**Finding the pressure that gives Li8HfO6 (R-3) a target minimum direct gap**

Target: a minimum direct gap of 5.66 eV ± 0.02 eV for Li8HfO6 (R-3). The setting varied is pressure, and each run is a WC calculation in FLEUR MaX-R8.1. The crystal structures had been relaxed beforehand with PBEsol, not with the method used for these calculations. The available settings are limited to 0, 3, 6, 9 and 12 GPa.

Starting at 0 GPa, the value obtained is 5.61 eV. An undershoot at the very first run, which used the outermost setting, leaves a single direction open. Moving one step in that direction, to 3 GPa, gives 5.73 eV. The search closes with no setting found. 0 GPa gives the closest result, 5.61 eV, and is one of the two neighbouring settings 0 GPa and 3 GPa whose results bracket 5.66 eV. Joining those results with a straight line gives about 1.2 GPa for the target.